In this section I look among 10 crystals of three elements for one whose mean nearest-neighbour distance is 2.181 Å, to within 0.030 Å. Each candidate was calculated in turn with PBEsol, using VASP. For each candidate the mean atomic mass is already known. It is listed in the following table.

<table>
<tr><th>candidate</th><th>structure</th><th>mean atomic mass (u)</th></tr>
<tr><td>ZrPdP2</td><td>P4/nmm</td><td>64.90</td></tr>
<tr><td>Si3GeO8</td><td>Immm</td><td>23.74</td></tr>
<tr><td>HfV3O8</td><td>C222</td><td>38.28</td></tr>
<tr><td>BaAg2S2</td><td>I4/mmm</td><td>83.44</td></tr>
<tr><td>Al2WMo3</td><td>P2/m</td><td>87.61</td></tr>
<tr><td>MgCoO2</td><td>P4/mmm</td><td>28.81</td></tr>
<tr><td>Mg3Hg2Se5</td><td>I-4m2</td><td>86.90</td></tr>
<tr><td>TiNbO4</td><td>Imm2</td><td>34.13</td></tr>
<tr><td>Hg2TeS</td><td>R-3m</td><td>140.21</td></tr>
<tr><td>MgZnTe2</td><td>Pmn2_1</td><td>86.22</td></tr>
</table>

Earlier results for crystals of three elements show that those with a higher mean atomic mass mostly have a larger mean nearest-neighbour distance. I use this to guide the choice of the next candidate.

For MgZnTe2, the first candidate, I obtain 2.670 Å.

The result is above the target. Moving to a lower mean atomic mass, I took HfV3O8, at 38.28 u, which gives 1.910 Å.

On a linear estimate, the target corresponds to a mean atomic mass of about 55.37 u. Among the candidates not yet tried, ZrPdP2 is closest with 64.90 u. Its result is 2.576 Å.

In all, I made three runs in this search. On the evidence of those runs and of the rule by which candidates were chosen, the crystal I was seeking should have a mean atomic mass between 38.28 u and 64.90 u, but no candidate left untried lies in that interval. The closest value among my results was 1.910 Å, obtained for HfV3O8.